This section records a search among 8 silicon-doped crystals for one with a change in volume per atom of -1.227 %, with a tolerance of 0.070 %. Candidates are calculated one after another with rigid-ion Morse using LAMMPS 22 Jul 2025.

Earlier calculations provide the distance to the site's neighbours of every candidate, as listed in the following table.

```
candidate  crystal structure                      defect  mean distance to neighbours (Å)
Ca2SnO4                 Pbam  Si-doped, cell of 28 atoms                           1.9090
ZnGeO3                  Pnma  Si-doped, cell of 40 atoms                           1.8426
SnO2                P4_2/mnm  Si-doped, cell of 24 atoms                           1.8940
Li2GeO3               Cmc2_1  Si-doped, cell of 36 atoms                           1.6140
GeO2                    Pbcn  Si-doped, cell of 24 atoms                           1.8726
MgSnO3                   R-3  Si-doped, cell of 40 atoms                           1.8837
ZrTiO4                 I-4m2  Si-doped, cell of 30 atoms                           1.8877
SrTiO3      cubic perovskite  Si-doped, cell of 40 atoms                           1.8740
```

Previous work on silicon-doped crystals shows that a larger distance to the site's neighbours usually goes with a smaller change in volume per atom. Within silicon-doped crystals, this serves as a guide when choosing which candidate to calculate.

The search starts with Si-doped Ca2SnO4, which gives -2.918 %. The result is below the target, which points to a crystal with a smaller distance to the site's neighbours. Si-doped ZnGeO3, whose distance to the site's neighbours is 1.8426 Å, gives -0.946 %. A straight line through the last two results puts the target at a distance to the site's neighbours of about 1.8521 Å. Of the candidates left, Si-doped GeO2 comes closest (1.8726 Å), and it gives -1.187 %. The search therefore ends here, after three runs, with this crystal as the answer.